For MnZnO2 (P3m1), the biaxial strain in the (0001) plane that gives an in-plane stress of −5.307 GPa, within 0.500 GPa, is sought with PBEsol calculations in VASP. The search is limited to runs at -3, -1.5, +1.5 and +3 %.

A first calculation at +3 % yields 4.317 GPa. The current value is too high. As more stretching needs more tensile stress, the search steps to −1.5 % and obtains −2.444 GPa.

A straight line through the last two runs reaches the target at about −3.4 %. The nearest available setting, −3 %, gives −5.034 GPa. That is close enough to −5.307 GPa, within tolerance, so no further run is made.